### Volume per atom of InCdTeSe (P4/mmm) as a function of strain along [110] under uniaxial stress

For InCdTeSe (P4/mmm), the strain along [110] under uniaxial stress is sought that gives a volume per atom of 26.35 Å³, with a tolerance of 0.05 Å³. All runs use PBE+D4 in CP2K. No setting other than 0, +1.5, +3 and +4.5 % can be used in the runs.

The first run is made at +3 % and gives 26.75 Å³. At this stage the result is too high, and stretching a crystal usually gives it more volume. Setting 0 % is therefore run next. It gives 26.26 Å³.

With the target lying between the results at 0 % and +3 %, a run at +1.5 % follows, returning 26.50 Å³. Settings 0 % and +1.5 % are neighbours, and the target of 26.35 Å³ lies between their results. Neither result is acceptable. The closest is that for 0 %, namely 26.26 Å³, and linear interpolation between the two suggests the target would be met at about +0.6 %.